# Finding the biaxial strain in the (100) plane that gives BaSrF4 (P4/mmm) a chosen band gap

For BaSrF4 (P4/mmm), which biaxial strain in the (100) plane gives a band gap of 6.45 eV? Within 0.01 eV is close enough. Calculations with PBE in VASP will tell. Only a fixed set of settings is allowed: -1, 0, +1 and +2 %.

The first run is at -1 %. It gives 6.54 eV. Starting at an extreme setting gave a value that was too high. Only one direction is now open. The next run uses +1 % and returns 6.45 eV. That is close enough to 6.45 eV. The search stops after two runs.